Among 8 films that contain tin, we seek one whose surface energy is 0.89 J/m², to within 0.02 J/m². Runs in the unnamed plane-wave code with r2SCAN+SOC give the surface energy candidate by candidate.

The table lists the mean nearest-neighbour distance of every candidate, taken from earlier calculations.

| candidate | crystal structure | film | mean nearest-neighbour distance (Å) |
|---|---|---|---|
| RuSn2(100) | I4/mcm | 12.7 Å | 2.6913 |
| Cu3Sn(001) | Pmmn | 4.8 Å | 2.5459 |
| Mg2PtSn(11-20) | P6_3/mmc | 11.5 Å | 2.6835 |
| Cu2SnTe3(010) | Imm2 | 12.9 Å | 2.5751 |
| Ti3Sn(10-11) | P6_3/mmc | 3.4 Å | 2.6448 |
| CaRu4Sn6(001) | I-42m | 4.9 Å | 2.7737 |
| CuAuSn(100) | I4/mmm | 6.1 Å | 2.6477 |
| TaSn2(101) | I4/mcm | 8.6 Å | 2.7844 |

Earlier results on films that contain tin guide the selection. Where the mean nearest-neighbour distance is larger, the surface energy is mostly higher as well. The first calculation treats CaRu4Sn6(001) and yields 1.42 J/m². That is too high, so the next candidate has a smaller mean nearest-neighbour distance: Mg2PtSn(11-20), at 2.6835 Å. It gives 0.89 J/m². The candidate Mg2PtSn(11-20) meets the target with 0.89 J/m², after two runs.